## Target mean nearest-neighbour distance of AlIn6Sb3As4 (R3m): determination of the biaxial strain in the (0001) plane

At which biaxial strain in the (0001) plane does the mean nearest-neighbour distance of AlIn6Sb3As4 (R3m) reach 2.6577 Å, within 0.0010 Å? Calculations with PBEsol in SIESTA answer this. Calculations are available only at -2, -1, 0, +1 and +2 %.

The search begins at 0 %, giving 2.6708 Å. The value so far is too high. Since stretching a crystal usually moves its atoms apart, the next setting is -2 %, which gives 2.6580 Å. The target 2.6577 Å is met within the tolerance, which ends the search after two runs.